In this example we had 13 crystals of space group C2 that contain phosphorus and wanted to find one with a maximum zone-centre phonon frequency without LO shift of 276 cm⁻¹, within 7 cm⁻¹. We calculated the maximum zone-centre phonon frequency without LO shift with PET-MAD-S 1.6 in UPET 0.3.1, one candidate at a time. The table below lists the mean atomic mass of each candidate, which was already known before the search.

```
candidate   mean atomic mass (u)
Nb8AsP7                     64.7
Cd2Si2Sb3P                  84.7
Cd2Ge2AsP3                  67.2
Nb4AsP3                     67.4
Sc2In2P3F3                  46.9
Cd2Sn2AsP3                  78.8
Zn2Sn2AsP3                  67.0
Cd2Si2AsP3                  56.1
Cd2Pb2Sb3P                 129.4
B5As2P3                     29.7
In5As2P3                    81.7
In2AsP                      83.9
Si3Ge3P8                    39.3
```

Our choice was guided by earlier results for crystals of space group C2 that contain phosphorus. In those, a higher mean atomic mass had mostly come with a lower maximum zone-centre phonon frequency without LO shift.

The first candidate was Zn2Sn2AsP3, and its maximum zone-centre phonon frequency without LO shift came out as 332 cm⁻¹. Since the value was too high, the next candidate needed a higher mean atomic mass. We took Cd2Sn2AsP3 (78.8 u), which gave 326 cm⁻¹. This was too high, so next we chose a crystal with a higher mean atomic mass: In2AsP, whose mean atomic mass is 83.9 u. It gave 309 cm⁻¹. Too high. We moved to a crystal with a higher mean atomic mass and chose Cd2Si2Sb3P, at 84.7 u. Its result was 431 cm⁻¹. Here the rule of thumb failed: the result for Cd2Si2Sb3P was further from the target than before. Other things besides the mean atomic mass played a part, so we went on. We were above the target. Following the rule of thumb, we tried Cd2Pb2Sb3P, whose mean atomic mass of 129.4 u is higher. The result was 272 cm⁻¹. The value lay within the tolerance, so this crystal was the one, and the search was complete after five runs.